Calculations with r2SCAN+SOC in the unnamed code were performed for one candidate at a time, in order to identify among 13 crystals that contain titanium one whose density of states near the Fermi level is 1.30 states/eV per atom, within 0.03 states/eV per atom.

For each candidate, the volume per atom is known from previous calculations and is shown in the table below.

| candidate | structure | volume per atom (Å³) |
|---|---|---|
| TiTa2NbN4 | Pmm2 | 10.534 |
| TiW2N3 | I4/mmm | 10.229 |
| TiMo | Cmmm | 15.806 |
| Ti2AlPt | P3m1 | 16.017 |
| Ti3SbO2 | P-3m1 | 12.852 |
| TiTaCu2 | Heusler | 14.509 |
| TiMoC | P3m1 | 12.546 |
| Ti2W | Cmcm | 16.468 |
| Ti2AlCu | P3m1 | 15.427 |
| Ti3In | P4/mmm | 18.125 |
| TiCuRuW | P4mm | 14.317 |
| Ti2GaMo | P4/mmm | 15.732 |
| TiWC | P3m1 | 12.489 |

Among crystals that contain titanium, a larger volume per atom has been found in earlier results to go mostly with a higher density of states near the Fermi level, and the choice of candidates was guided accordingly.

The calculation for TiMoC, taken first, gave 0.45 states/eV per atom.

Too low a result led to the choice of a crystal with a larger volume per atom, namely Ti3In (18.125 Å³), which yielded 1.29 states/eV per atom.

With this, the sought crystal was found after two runs in total.